Finding a crystal with a chosen density among crystals that contain nickel

Here we have 14 crystals that contain nickel, and we look for one with a density of 12.253 g/cm³, within 0.200 g/cm³. The density is calculated for one candidate at a time with MACE-MPA-0 in MACE. The mean atomic mass is already known for every candidate. Here it is:

| candidate | structure | mean atomic mass (u) |
|---|---|---|
| NaNiF3 | Cmcm | 28 |
| FeCoNi2B4 | Cm | 34 |
| HfAlNi2 | Heusler | 81 |
| Ti3Ni3Si2Ge | P-62m | 50 |
| HfTi3Ni4Si4 | P-43m | 56 |
| FeNi2Sn3 | Cmmm | 88 |
| Fe2NiCuPt4 | P4/mmm | 127 |
| NiRu3SiGe | Pmn2_1 | 77 |
| Ni7Ru | Fm-3m | 64 |
| GaNi3Hg2 | P4/mmm | 108 |
| NiPtSiGe | P2_1/m | 89 |
| Fe2NiPd | P4/mmm | 69 |
| MnFe2Ni5 | C222 | 58 |
| Mn2CoNiP2 | Pmn2_1 | 48 |

Earlier results tell us something useful about crystals that contain nickel: when the mean atomic mass is higher, the density is mostly higher as well. This guides which candidate we pick.

Our first candidate, Fe2NiPd, gives 9.017 g/cm³.

The value is below the target. We move to a higher mean atomic mass and pick GaNi3Hg2, with 108 u, which gives 12.184 g/cm³.

We have found our crystal, so the search is finished.